**Searching among point defects in crystals that contain gallium for a prescribed substitution energy**

Among 9 point defects in crystals that contain gallium, we look for one whose substitution energy comes to −0.59 eV within 0.10 eV, calculating the substitution energy with PBE in VASP 6.6.1 for one candidate after another. The table below gives the change in volume per atom of every candidate, taken from earlier calculations.

| candidate | crystal structure | defect | change in volume (%) |
|---|---|---|---|
| GaRu3 | P6_3/mmc | Si-doped, cell of 24 atoms | −0.632 |
| MgAlGaO4 | R3m | Ge-doped, cell of 28 atoms | 2.264 |
| AlGaAg2Te4 | I-4 | Si-doped, cell of 32 atoms | 0.522 |
| Ga5InN6 | R3 | C-doped, cell of 24 atoms | 0.816 |
| GaIn2Te3 | P-3m1 | Ge-doped, cell of 24 atoms | −0.113 |
| AlGaCu2S4 | I-4 | Hg-doped, cell of 32 atoms | 2.150 |
| AlGaSbAs | R3m | Se-doped, +2% biaxial strain in the (0001) plane, cell of 28 atoms | 0.503 |
| GaIn3N4 | P-43m | Mg-doped, cell of 32 atoms | 0.771 |
| Al2GaInO6 | R3 | Sc-doped, cell of 40 atoms | 1.260 |

Previous calculations on point defects in crystals that contain gallium indicate that the substitution energy is mostly higher where the change in volume per atom is larger. This relation, limited to point defects in crystals that contain gallium, is used to choose the next candidate. Taking Ge-doped MgAlGaO4 as the first candidate, we obtain a substitution energy of 4.20 eV. As the last result is too high, we move to Se-doped AlGaSbAs, whose change in volume per atom is smaller at 0.503 %, and obtain 0.27 eV. Taking the last two results as lying on a straight line, one expects the target near a change in volume per atom of 0.118 %. We therefore calculate Ge-doped GaIn2Te3, whose change in volume per atom of −0.113 % is the closest left, and obtain 0.30 eV. That Ge-doped GaIn2Te3 moves the result away from the target runs against the rule of thumb and indicates that more than the change in volume per atom is involved. The search continues from here. As the last result is too high, we move to Si-doped GaRu3, whose change in volume per atom is smaller at −0.632 %, and obtain −0.52 eV. That agrees with −0.59 eV within the tolerance, so this crystal is the one we were looking for.